# Finding a crystal with a given basal-plane product of resistivity and mean free path among crystals that contain platinum

Which of 12 crystals that contain platinum has a basal-plane product of resistivity and mean free path of 17.5 ×10⁻¹⁶ Ω m², within 0.3 ×10⁻¹⁶ Ω m²? We calculate the basal-plane product of resistivity and mean free path for one candidate at a time, with PBEsol in the unnamed code.

We already know the Fermi velocity of every candidate from earlier calculations. Here they are.

| candidate | structure | mean Fermi velocity (×10⁵ m/s) |
|---|---|---|
| Al2Pt | CdI2 type | 7.106 |
| Cu3Pt | P-6m2 | 8.339 |
| AlCu2Pt | I-4m2 | 7.886 |
| InAuPtSn | P3m1 | 8.848 |
| Cu2PtRh | P4mm | 2.898 |
| PtRhIr2 | P4mm | 4.951 |
| LiPt | WC type | 8.698 |
| Pt3Ir | P-6m2 | 3.139 |
| Pt2RhIr | P3m1 | 3.490 |
| Al2PtIr | P4/mmm | 8.888 |
| AlNiPt | I4mm | 5.197 |
| Cu2Pt | I4/mmm | 7.835 |

Among crystals that contain platinum, a higher Fermi velocity mostly goes with a larger basal-plane product of resistivity and mean free path, as earlier results show. This guides our next pick.

AlNiPt goes first. It gives 9.6 ×10⁻¹⁶ Ω m².

This is too low. So we pick a crystal with a higher Fermi velocity: InAuPtSn, with 8.848 ×10⁵ m/s. It gives 8.2 ×10⁻¹⁶ Ω m².

InAuPtSn breaks the rule of thumb. Its result moves away from the target. The Fermi velocity alone does not decide. We continue. We need a higher value, so we move to a higher Fermi velocity. Al2PtIr has 8.888 ×10⁵ m/s and gives 17.7 ×10⁻¹⁶ Ω m².

This is within the tolerance of the target, and the search stops after three runs.